### Finding a crystal with a given net spin moment per atom among films that contain cobalt

Which of 12 films that contain cobalt has a net spin moment per atom of 1.356 μB, within 0.050 μB? To find out, we calculate the net spin moment per atom with r2SCAN in VASP 6.6.1, one candidate at a time. Keep in mind that a different method, PBE, was used to relax the crystal structures before these calculations were done.

Earlier calculations already give the density of states near the Fermi level of each candidate, as listed in the following table.

```
candidate        crystal structure                     film  DOS within 0.2 eV of the Fermi level (states/eV per atom)
Co2NiIr(100)                     –  10 Å, Co at the surface                                                        1.0
FeCo(11-20)                WC type                    5.0 Å                                                        0.8
CoCu(11-20)                   R-3m                    7.5 Å                                                        0.6
Co3Ir2(001)                   Immm                   19.4 Å                                                        1.1
CoNiCuSn(010)               P2_1/m                    4.3 Å                                                        0.7
CaCo2As2(101)               I4/mmm                    3.7 Å                                                        0.6
Al2CoPtRu2(110)               P4mm                    4.1 Å                                                        0.8
CoMoSi(110)           half-Heusler                    5.9 Å                                                        0.5
Co2Ir4P3(111)                    –  10 Å, Co at the surface                                                        0.6
CoAg(10-10)                   R-3m                    3.9 Å                                                        0.7
Co2Cu4Ag(100)                 C2/m                   15.8 Å                                                        0.5
ZrTiCoSi2(100)               I-4m2                    7.6 Å                                                        0.6
```

Among films that contain cobalt, earlier results show that the net spin moment per atom is mostly larger when the density of states near the Fermi level is higher. This guided which candidate we tried.

First we calculate CoMoSi(110), which gives 0.000 μB.

Since we are below the target, we look for a higher density of states near the Fermi level. For Al2CoPtRu2(110) it is 0.8 states/eV per atom, and the result is 0.322 μB.

That lies below the target, so we move to Co3Ir2(001), which has a higher density of states near the Fermi level of 1.1 states/eV per atom. The calculation gives 1.357 μB.

This crystal fulfils the target of 1.356 μB. It is the one we were looking for, found after three runs.